In this part I wanted to find out which of 10 crystals of space group Pca2_1 has a volume per atom of 22.446 Å³, within 0.500 Å³. I calculated the volume per atom for one candidate at a time with MACE-MPA-0 in MACE 0.3.16.

Before calculating anything, I listed the known mean atomic mass of every candidate.

```
candidate,mean atomic mass (u)
LiGeNO,27.4
LiSnNO,38.9
TiS2,37.3
GaInP2,61.6
ZrSe2,83.1
ZnAlNO,30.6
HfO2,70.2
GaAlN2,31.2
HfSe2,112.1
LiSiNO,16.3
```

Since earlier results for crystals of space group Pca2_1 show that a higher mean atomic mass mostly means a larger volume per atom, I used the mean atomic mass to decide where to look next. The first candidate I calculated was LiSiNO, and its volume per atom came out as 10.124 Å³. The value was too low. I therefore picked ZrSe2, with a higher mean atomic mass of 83.1 u, and got 23.412 Å³. I drew a straight line through my last two results, which reaches the target at a mean atomic mass of roughly 78.2 u. I therefore chose HfO2, whose mean atomic mass is 70.2 u, and got 11.245 Å³. In the end, the search gave no crystal in the range I needed. My results and the search rule placed the wanted mean atomic mass between 70.2 u and 83.1 u, and none of the candidates still open to me has a value there. The nearest result I obtained belongs to ZrSe2, with 23.412 Å³.